**Finding the strain along [0001] under uniaxial stress that gives HfS2 (CdI2 type) a chosen density**

Let's find the strain along [0001] under uniaxial stress at which the density of HfS2 (CdI2 type) hits 6.01 g/cm³, within 0.01 g/cm³. We use VASP 6.6.1 with rev-vdW-DF2 for each run. The list of possible settings is short: -2, -1, 0, +1 and +2 %. Nothing outside that list can be run.

Starting at +1 %, we get 6.06 g/cm³. The result is too high. It helps to recall that stretching a crystal usually lowers its density. Following that, we try +2 %, which gives 6.01 g/cm³. This one is on target: +2 % gives 6.01 g/cm³. In all, we needed two runs.